The target is a density of 4.559 g/cm³ for Ti3VO8 (Cmmm), within 0.020 g/cm³, and the setting to find is the biaxial strain in the (100) plane. The runs used PBEsol in VASP. We can only run the calculations at -2.4, -1.2, 0, +1.2 and +2.4 %.

Run one, at 0 %: 4.380 g/cm³. The value so far is too low. Since stretching a crystal usually lowers its density, the next run was −1.2 %, which gave 4.467 g/cm³. A linear estimate through the last two runs gives about −2.5 %. −2.4 % is the nearest setting there, with 4.558 g/cm³. That is within the tolerance of the target, so the search ends here.